Question: at which biaxial strain in the (001) plane does Ag3Pt (Cu3Au type) reach a density of 12.77 g/cm³, to within 0.01 g/cm³? The answer comes from r2SCAN calculations run in GPAW. Runs exist for 0, +0.75, +1.5 and +2.25 % and for no other settings.

At 0 %, the first result is 12.89 g/cm³. So far the result is too high. We know that stretching a crystal usually lowers its density, so the search moves to +0.75 %. That run gives 12.87 g/cm³. That moved toward the target but fell short, so we continue to +1.5 % and get 12.82 g/cm³. The last two points, joined by a straight line, hit the target at about +2.25 %. At +2.25 %, the nearest setting on offer, the result is 12.77 g/cm³. It is within the tolerance, so the search is done after four runs.